The basal-plane phonon-limited resistivity at 300 K of 12 crystals of space group P4/mmm is not yet known. One with 7.4 μΩ cm, within 0.8 μΩ cm, is wanted. They are calculated one at a time with r2SCAN in the unnamed code. For each candidate, the Drude plasma energy is already known from earlier calculations. The values follow.

| candidate | Drude plasma energy (eV) |
|---|---|
| Pt3Ir | 7.22 |
| NbMo2 | 7.55 |
| InNiAu2 | 5.96 |
| NbAl3Ni2 | 4.86 |
| Ti3Rh2Mo | 3.75 |
| In4AuPd | 7.58 |
| TiMo5 | 6.46 |
| TiAlW2 | 4.93 |
| Pt3Rh | 7.53 |
| Al5Ag | 9.58 |
| TaAu3 | 6.53 |
| TiW3 | 6.96 |

In crystals of space group P4/mmm, Drude plasma energy and basal-plane phonon-limited resistivity at 300 K mostly move in opposite directions, according to earlier results. So a higher Drude plasma energy points to a lower basal-plane phonon-limited resistivity at 300 K. This guides the choice.

1. The search starts with Pt3Rh. The result is 11.8 μΩ cm.
2. The result is above the target, so a crystal with a higher Drude plasma energy comes next. This is In4AuPd, with 7.58 eV. Its result is 6.7 μΩ cm.

In4AuPd meets the target with 6.7 μΩ cm. That took two runs.